# Setting the volume per atom of ZrTi2N2O (I4mm) by variation of biaxial strain in the (100) plane

For ZrTi2N2O (I4mm), the biaxial strain in the (100) plane is sought at which the volume per atom equals 10.31 Å³ to within 0.01 Å³. The volume per atom is calculated with PBEsol using the unnamed plane-wave code. It should be recorded that runs were possible at 0, +0.5, +1 and +1.5 % and at no other settings.

The initial run at +1.5 % returned 10.50 Å³. The present result is too high, and because stretching a crystal usually gives it more volume, the appropriate side of the range is clear. The next run, at +0.5 %, returned 10.38 Å³. A straight line through the last two runs reaches the target at about -0.08 %. The nearest available setting, 0 %, gave 10.31 Å³. The result agrees with the target of 10.31 Å³ within the tolerance, so no further runs are needed. The search took three runs.